Goal: a density of 4.386 g/cm³ for MgGeO3 (C2/m), within 0.010 g/cm³, by choice of biaxial strain in the (001) plane. The runs are done with MACE-MPA-0 in MACE. Only the settings -2, -1, 0, +1 and +2 % are available for runs.

Starting at 0 % gives 4.247 g/cm³.

It is known that stretching a crystal usually lowers its density. The value so far is too low, so the next run uses -1 %, with a result of 4.314 g/cm³.

Fitting a straight line to the last two results puts the target near -2.1 %. The run at -2 %, the nearest setting, gives 4.382 g/cm³.

This falls within the tolerance. The search is complete after three runs.